## Finding the strain along [010] under uniaxial stress at which In3Au5O4 (C2/m) reaches a target volume per atom

We look for the strain along [010] under uniaxial stress that brings the volume per atom of In3Au5O4 (C2/m) to 19.11 Å³ (tolerance 0.01 Å³), using PET-OMAD-S in UPET. Runs are possible only at 0, +1, +2 and +3 %.

Starting at 0 %, the calculation returns 18.98 Å³. The current result is too low. It is known that stretching a crystal usually gives it more volume. This points to +2 %, which gives 19.07 Å³. The last two runs, joined by a straight line, point to about +2.9 %. The next run, at +3 %, the nearest available setting, gives 19.10 Å³. That is within the tolerance. The search ends after three runs.